### Picking a crystal by its band gap from crystals of space group C2/m that contain oxygen

Among 9 crystals of space group C2/m that contain oxygen, we want one whose band gap comes to 0.918 eV, within 0.100 eV. The calculations use PBEsol+D3 in SIESTA 5.4.2, one candidate at a time.

Each candidate's mean nearest-neighbour distance is known from earlier calculations, as shown in this table:

| candidate | mean nearest-neighbour distance (Å) |
|---|---|
| SiGe3O8 | 1.8326 |
| Sr2Sb2S3O2 | 2.3367 |
| Al2O3 | 1.7904 |
| In2Ge2O7 | 1.8403 |
| AlIn2Cu3O6 | 1.9015 |
| SiSn3O8 | 1.9103 |
| Mg5ZnO6 | 2.0997 |
| Ca6Si2SO | 2.5047 |
| Ga2O3 | 1.8718 |

Earlier results for crystals of space group C2/m that contain oxygen show that those with a larger mean nearest-neighbour distance mostly have a smaller band gap. We use this to guide our choice.

First we calculate SiGe3O8 and get a band gap of 1.797 eV.

Too high. So we look for a larger mean nearest-neighbour distance and choose SiSn3O8, at 1.9103 Å. Its result is 0.919 eV.

With 0.919 eV for SiSn3O8, we have reached the target of 0.918 eV, after two runs.